The target is a mean nearest-neighbour distance of 1.984 Å, within 0.030 Å. The candidates are 13 crystals of three elements. Each is calculated in turn with PBEsol in VASP. The following table shows the mean atomic mass for each candidate. These values are known in advance.

```
candidate,structure,mean atomic mass (u)
ZrWN,P3m1,96.4
MgGeAs2,I-42d,61.7
TaMoN,I-4m2,97.0
YMnSi,P4/nmm,57.3
Cu2AgRh,P2/m,84.5
SnSiO4,P2_12_12,35.1
HfMoS3,P2_1/m,74.1
Sr2RuH6,Fm-3m,31.4
Hg5SeS4,I-4m2,121.0
TiNb3Co8,P-4m2,66.5
Cr2WB3,Cmcm,53.4
MnPd2Sn,Heusler,96.6
Sn2TeSe,R-3m,111.0
```

For crystals of three elements, mean atomic masses and mean nearest-neighbour distances mostly rise together in earlier results. So a higher mean atomic mass points to a larger mean nearest-neighbour distance. The choice follows this rule.

The first calculation is for TaMoN. It yields 2.120 Å.

The value is too high. We choose Cu2AgRh, whose mean atomic mass is lower, at 84.5 u. It returns 2.632 Å.

Cu2AgRh breaks the rule of thumb. Its result moved away from the target. The mean atomic mass does not settle the matter alone. We keep searching. Since the result is above the target, I picked a crystal with a lower mean atomic mass, Sr2RuH6 with 31.4 u, and got 1.926 Å.

Draw a straight line through the last two points. It meets the target near a mean atomic mass of 35.8 u. SnSiO4 is closest, at 35.1 u, and yields 1.829 Å.

SnSiO4 did not behave as expected. Its value moved away from the target. The mean atomic mass alone does not decide the result. We continue. With the result below the target, we continue with Cr2WB3, whose mean atomic mass is higher at 53.4 u. It gives 1.984 Å.

This crystal is the one we were looking for. The search ends.